The target is a basal-plane phonon-limited electron mobility at 300 K of 1529.57 cm²/(V s) for GaN (wurtzite), with a tolerance of 10.00 cm²/(V s), and the setting to be varied is the pressure. The calculations are done with PBEsol in Quantum ESPRESSO. For the mobility, the bands were fitted to HSE06 in VASP, and the electron–phonon couplings come from a GGA in Quantum ESPRESSO. Runs can be carried out only at 0, 3, 6, 9 and 12 GPa, so the answer has to be found among these settings.

The search begins at 0 GPa, where the result is 1670.33 cm²/(V s).

The search began at one of the two extreme settings, and the value obtained there was too high. This leaves only the settings on a single side as options, and 6 GPa was run next. It gave 1532.52 cm²/(V s). With this result the target of 1529.57 cm²/(V s) is met within the tolerance, and the search ends.